Sought is the share of In replaced by Al that brings the lattice parameter b of In4BP5 (Cm) to 3.81 Å, to within 0.01 Å, as calculated with GFN1-xTB in tblite. Runs can be done only at 0, 50, 75 and 100 %.

Run one is made at 0 % and gives 4.02 Å. At the outermost setting the value was already too high. The remaining settings therefore all lie on one side, and 50 % comes next, giving 3.93 Å. Right direction, too short a step: 75 % is tried next and gives 3.88 Å. Since the last step helped but fell short, 100 % comes next. It gives 3.81 Å. This is within the tolerance, so the search ends here.